The search covers 12 crystals of the Cu3Au type that contain lanthanum and seeks a density of 2.307 g/cm³, within 0.300 g/cm³. Each step is one PET-OMAD-S calculation in UPET.

Already known for every candidate is its mean atomic mass:

```
candidate  mean atomic mass (u)
CaLa3                       114
LaIn3                       121
LaPd3                       115
LaBi3                       191
SrLa3                       126
LaPb3                       190
Li3La                        40
Sr3La                       100
LaTl3                       188
LaHg3                       185
La3Y                        126
Ca3La                        65
```

Since earlier results for crystals of the Cu3Au type that contain lanthanum mostly pair a higher mean atomic mass with a higher density, the search is guided by the mean atomic mass.

Starting with CaLa3, the calculation gives 5.304 g/cm³. The value exceeds the target, so the choice moves to a lower mean atomic mass. Ca3La (65 u) gives 2.727 g/cm³. Drawing a straight line through the last two results gives a mean atomic mass of about 57 u. The closest remaining crystal is Li3La, at 40 u, with 2.434 g/cm³. The search is over: this is the crystal sought. Total: three runs.